The goal is a band gap of 1.276 eV for In2TeS (Pmn2_1), give or take 0.010 eV. The question is what strain along [001] under uniaxial stress gets there. We use r2SCAN+D4 calculations in the unnamed code to find out. A separate method, r2SCAN, was used earlier to relax the crystal structures. Runs were possible at a fixed set of settings only. These were -1, 0, +1 and +2 %.

The search begins at −1 %, with a result of 1.526 eV.

A value that is too high at an end of the range leaves just one direction to go. So the search moves to 0 %. This run gives 1.458 eV.

A straight line through the last two runs hits the target at about +2.7 %. The nearest available setting is +2 %. It gives 1.276 eV.

This is close enough to the target of 1.276 eV. The search stops after three runs.